A search is made among 9 films that contain tellurium for an ionisation energy of 4.65 eV, within 0.03 eV. One candidate at a time is calculated, with RPBE in VASP 6.6.1. A separate PBE relaxation preceded these calculations.

Earlier calculations give the following values of band gap for the candidates.

| candidate | crystal structure | film | band gap (eV) |
|---|---|---|---|
| GeTe(11-20) | R3m | 8.4 Å | 0.7 |
| Zn2Cd2Hg2Te3Se3(010) | – | 9 Å, Se at the surface | 0.9 |
| Na2Bi2TeS3(010) | Cm | 10.4 Å | 1.0 |
| Ge2BiSbTe5(010) | Cm | 12.3 Å | 0.7 |
| ZnCdHgTe3(010) | – | 9 Å, Te at the surface | 1.1 |
| PbTe(001) | rock salt | 16.4 Å | 1.0 |
| CdTe(110) | zinc blende | 7.0 Å | 1.6 |
| Pb2TeSe(11-20) | R-3m | 9.0 Å | 1.1 |
| Cd2TeSe(11-20) | P3m1 | 4.5 Å | 2.2 |

Previous results for films that contain tellurium indicate that a larger band gap mostly comes with a higher ionisation energy. Candidates were chosen with this in mind. For Zn2Cd2Hg2Te3Se3(010), taken first, the ionisation energy is 5.29 eV. The result is too high, so a crystal with a smaller band gap is taken next: GeTe(11-20), with 0.7 eV. It gives 4.64 eV. With this, a crystal matching the target of 4.65 eV is identified. The search ends here.